### Setting the band gap of Li3P (P6_3/mmc) with the biaxial strain in the (0001) plane: a worked example

Our task concerns Li3P (P6_3/mmc). We look for the biaxial strain in the (0001) plane at which its band gap is 0.71 eV, within 0.01 eV. The calculations use AM05 and run in Elk. Before these calculations, the structures were relaxed. The method used for that step was PBEsol. Keep in mind that only a few settings are available. They are -2, -1, 0, +1 and +2 %.

The first run is at 0 %. It gives 0.60 eV. The result is below the target. We do not yet know the direction to move. We try -1 % and get 0.55 eV.

Let us use a straight line through the last two results. It suggests about +2.2 %. The closest setting we can run is +2 %. The result there is 0.71 eV. The result is close enough to the target of 0.71 eV. We can stop the search now.